# Selecting from crystals that contain sulfur by longitudinal speed of sound

Among 12 crystals that contain sulfur, one with a longitudinal speed of sound of 5.1 km/s is sought. The tolerance is 0.1 km/s. Candidates are calculated one after another with MACE-MPA-0+D3(BJ) in MACE 0.3.16. The following table gives the mean atomic mass of each candidate, known beforehand.

```
candidate      structure  mean atomic mass (u)
Lu4SO5                C2                 81.19
CaS            rock salt                 36.07
Rb2CdSeSO6          R-3m                 44.58
Ga2GeS             I-42d                 61.03
Zn3Be2HgS6          P3m1                 50.59
MgS            rock salt                 28.18
Ge2SnS4O2             P1                 47.13
Ta2Te2S9            Fdd2                 69.66
Sn4TeSeS6            R3m                 72.81
MgZn5Hg2Te4S4         P1                 86.94
GaCu2BS4             I-4                 41.98
Zn2Be3Cd2S7          R3m                 43.36
```

For crystals that contain sulfur, earlier results link mean atomic mass and longitudinal speed of sound. A higher value of one mostly comes with a lower value of the other. The choice of candidates follows this.

The search starts with GaCu2BS4. The result is 5.9 km/s.

The value is above the target. The next candidate should have a higher mean atomic mass. Zn3Be2HgS6 has 50.59 u, and it gives 5.1 km/s.

The tolerance is met. The search ends after two runs.